We search 9 crystals of three elements for an estimated Vickers hardness of 17 GPa, within 1 GPa, running PBEsol in VASP on a single candidate at each step. For each candidate, earlier calculations supply the formation energy, shown in the table that follows.

| candidate | structure | formation energy (eV/atom) |
|---|---|---|
| Si4GeSn3 | P-43m | 0.131 |
| In6As5P | P3m1 | -0.192 |
| GaIn5Sb6 | P3m1 | -0.058 |
| Al4Sb3P | Amm2 | -0.170 |
| GaAl3N4 | P-4m2 | -1.277 |
| Al6As5P | Pm | -0.454 |
| AlGa2Sb3 | P3m1 | -0.113 |
| AlGa4Sb5 | Imm2 | -0.116 |
| AlIn2N3 | I-4m2 | -0.461 |

The search draws on earlier results for crystals of three elements, which show that a higher formation energy mostly comes with a lower estimated Vickers hardness. The first candidate is AlIn2N3, with an estimated Vickers hardness of 10 GPa. To bring the result up toward the target, we choose a lower formation energy: GaAl3N4 with -1.277 eV/atom, giving 17 GPa. That identifies the crystal in question, which ends the search after two runs.